Search among films with (11-20) faces for a given surface energy

Among 8 films with (11-20) faces, the search is for one with a surface energy of 1.710 J/m² within 0.080 J/m², using PBEsol calculations in Quantum ESPRESSO 7.5, one candidate at a time.

From earlier calculations, the mean nearest-neighbour distances of the candidates are as follows.

```
candidate,crystal structure,film,mean nearest-neighbour distance (Å)
Y2ScInN4(11-20),R3m,8.4 Å,2.207
ZnCdHgSe3(11-20),P3m1,4.2 Å,2.473
Zn4CdSeS4(11-20),R3m,7.8 Å,2.306
Cd2SeS(11-20),R-3m,5.9 Å,2.689
CoNiIrSi6(11-20),P3m1,5.8 Å,2.296
Al2Co(11-20),CdI2 type,5.5 Å,2.364
ZrHf2CN(11-20),R3m,9.7 Å,2.149
SnPb4Te3S2(11-20),R-3m,4.4 Å,2.835
```

Earlier results for films with (11-20) faces show that those with a larger mean nearest-neighbour distance mostly have a lower surface energy, and this guides the choice.

Starting with ZrHf2CN(11-20), the calculation gives 2.776 J/m². This is too high, so a crystal with a larger mean nearest-neighbour distance is next: ZnCdHgSe3(11-20), with 2.473 Å. It gives 0.229 J/m². From a linear estimate through the last two results, the target lies near a mean nearest-neighbour distance of 2.285 Å. The closest remaining candidate is CoNiIrSi6(11-20), at 2.296 Å, which gives 1.676 J/m². This crystal is the one the search was looking for, found after three runs.